At which pressure does the density of SnS (rock salt) reach 5.101 g/cm³, within 0.020 g/cm³? Calculations with r2SCAN in VASP 6.6.1 answer this. Calculations are available only at the following settings: 0, 1.5, 3 and 4.5 GPa.

A first calculation at 1.5 GPa yields 5.229 g/cm³. So far the result is too high. It is known that pressure raises the density. The search therefore continues with 0 GPa and obtains 5.104 g/cm³. That falls within the tolerance, which ends the search. It took two runs in total.